At which biaxial strain in the (0001) plane does the Fermi velocity of Co (hcp) come to 3.311 ×10⁵ m/s, within 0.005 ×10⁵ m/s? To answer this, PBE calculations are run in the unnamed code at several settings. Runs are available only at the following settings: -0.8, 0, +0.8 and +1.6 %.

Starting at 0 %, the calculation returns 3.350 ×10⁵ m/s.

This is above the target, and a single run does not show which way to move, so a second run is made at +0.8 %. It gives 3.322 ×10⁵ m/s.

This is closer, but the target has not yet been reached. The next run continues in the same direction, at +1.6 %, and gives 3.296 ×10⁵ m/s.

No available setting meets the tolerance. The neighbouring settings +0.8 % and +1.6 % give results on either side of 3.311 ×10⁵ m/s, and of the two, +0.8 % comes closest with 3.322 ×10⁵ m/s. Interpolating linearly between them places the target near +1.14 %.